The volume per atom of Ga4SbAsP2 (Amm2) as a function of strain along [100] under uniaxial stress

This section reports on a search for the strain along [100] under uniaxial stress at which Ga4SbAsP2 (Amm2) attains a volume per atom of 23.6 Å³, with a tolerance of 0.1 Å³. All runs use SevenNet-0 in SevenNet 0.13.0. Runs are possible at -3, -1.5, 0, +1.5 and +3 % and at no other settings.

The initial run was made at 0 % and produced 23.3 Å³. The value obtained so far is too low. Since stretching a crystal usually gives it more volume, the next run was made at +3 %, which gives 23.6 Å³. The search is therefore complete: +3 % gives 23.6 Å³, which meets the target.